The aim is to find, among 13 bismuth-doped crystals, one with a change in volume per atom of 2.23 %, within 0.20 %. We calculate the change in volume per atom for one candidate at a time with PBEsol in the unnamed plane-wave code.

Earlier calculations have already provided the distance to the site's neighbours for all candidates. They are:

```
candidate,crystal structure,defect,mean distance to neighbours (Å)
Sb4Te5Se,P1,"Bi-doped, cell of 40 atoms",3.0553
Mg4CdTe4Se,R-3m,"Bi-doped, cell of 30 atoms",3.0297
MgZnCdTe3,P3m1,"Bi-doped, cell of 36 atoms",2.8116
Nb2N,P-31m,"Bi-doped, cell of 27 atoms",2.4493
SiSn,R3m,"Bi-doped, cell of 32 atoms",2.8687
TiMo3N4,P-6m2,"Bi-doped, cell of 32 atoms",2.4071
HfTi3O8,Cm,"Bi-doped, cell of 36 atoms",2.1765
SnSiO4,I-4,"Bi-doped, cell of 30 atoms",2.0952
Hf2Ti5N7,C2/m,"Bi-doped, cell of 28 atoms",2.3368
Mg2Zn3Te5,R3m,"Bi-doped, cell of 30 atoms",3.0513
ZnO,wurtzite,"Bi-doped, cell of 48 atoms",2.2310
W2MoSi6,C2/m,"Bi-doped, cell of 45 atoms",2.7365
ScTaPb2O6,Pmm2,"Bi-doped, cell of 40 atoms",2.4975
```

Among bismuth-doped crystals, a larger distance to the site's neighbours has mostly gone with a smaller change in volume per atom in earlier results, and the search uses that as a guide.

1. First up is Bi-doped SnSiO4. Its change in volume per atom comes out at 6.37 %.
2. Too high. We move to a larger distance to the site's neighbours and try Bi-doped MgZnCdTe3 (2.8116 Å), which gives 0.18 %.
3. Drawing a straight line through the last two points, the target should sit near a distance to the site's neighbours of 2.5743 Å. Bi-doped ScTaPb2O6 is nearest among those left, with 2.4975 Å, and comes out at -0.30 %.
4. That went the wrong way: Bi-doped ScTaPb2O6 is further from the target, which shows that the distance to the site's neighbours doesn't decide everything. We carry on. Since that is too low, we pick Bi-doped HfTi3O8, whose distance to the site's neighbours is smaller at 2.1765 Å. Its result is 3.96 %.
5. A linear estimate from the last two results points to a distance to the site's neighbours of about 2.3069 Å. The closest remaining candidate is Bi-doped Hf2Ti5N7, at 2.3368 Å, and it gives 4.83 %.
6. Against the rule of thumb, Bi-doped Hf2Ti5N7 moved the result away from the target. The distance to the site's neighbours clearly isn't the whole story, so the search goes on. Since that is too high, we pick Bi-doped Nb2N, whose distance to the site's neighbours is larger at 2.4493 Å. Its result is 2.34 %.

That fits, so the search stops with this crystal.